For ScAlGa6O12 (P1), we search for the biaxial strain in the (001) plane that yields a minimum direct gap of 2.55 eV within 0.02 eV, running PBE calculations in VASP 6.6.1. We restrict the runs to -0.75, 0, +0.75 and +1.5 %, and no intermediate settings are computed.

The first run, at 0 %, gives 2.66 eV. This is too high, and a single run does not show which way to go, so a second run follows at +0.75 %. It gives 2.55 eV. The value now falls within the tolerance, which ends the search after two runs.